## The shear modulus of crystals of space group Cc and the search for a target value

Sought: a crystal among 11 crystals of space group Cc with a shear modulus of 31.35 GPa, to within 1.00 GPa. Calculations use MACE-MPA-0+D3(BJ) in MACE, one candidate after another. Earlier calculations supply the formation energy for all candidates, which are listed here.

```
candidate   formation energy (eV/atom)
ZnSnAsP                         -0.162
MgZnSiGeO6                      -2.403
TiGeN2O                         -1.224
InCuSeS                         -0.476
NbCuO3                          -1.940
Al3AsP2                         -0.533
ZrSiN2O                         -1.798
GaP3O9                          -2.304
HfSiN2O                         -1.925
BaBrClO6                        -1.049
In3SbP2                         -0.122
```

Among crystals of space group Cc, a higher formation energy mostly goes with a lower shear modulus, according to earlier results. The choice of candidate follows this. Calculated first, ZrSiN2O gives a shear modulus of 37.53 GPa. Too high, so the search moves to a higher formation energy. TiGeN2O, at -1.224 eV/atom, gives 31.29 GPa. It is therefore the crystal that was sought, and no further candidates need checking.